## Search among crystals that contain selenium for a given minimum direct gap

Calculations with HSE06+D3(BJ) in VASP, one candidate at a time, look for a minimum direct gap of 2.17 eV within 0.08 eV among 14 crystals that contain selenium. The structures used had been relaxed with PBE+D3(BJ). The candidates with their known mean atomic mass:

```
candidate    structure  mean atomic mass (u)
K4SrSe2F2       P4/mmm                  48.9
Cd3SeS2          P-3m1                  80.1
SnSe2        CdI2 type                  92.2
Al2SeS             R3m                  41.2
Sb4Te3Se3           Cm                 110.7
As2Se3            R-3m                  77.4
Rb4SrSe2F2      P4/mmm                  69.5
Na4SrSe2F2      P4/mmm                  41.7
BiSbTe2Se       P2_1/m                 133.0
Ga3InTeSe3        P3m1                  86.1
GeAsSe            Pnna                  75.5
SrLi4Se2F2      P4/mmm                  34.6
InSe              C2/m                  96.9
Ga3InTe2Se2       P3m1                  92.1
```

Earlier results for crystals that contain selenium show that a higher mean atomic mass mostly goes with a smaller minimum direct gap. This guides the choice of candidates. Starting with Cd3SeS2: minimum direct gap 1.42 eV. Since the result falls short, the next pick has a lower mean atomic mass: Rb4SrSe2F2 at 69.5 u, yielding 2.07 eV. Since the target is undershot, the next candidate is K4SrSe2F2, whose mean atomic mass is lower at 48.9 u, and it returns 2.18 eV. Match found after three runs: this crystal meets 2.17 eV within tolerance.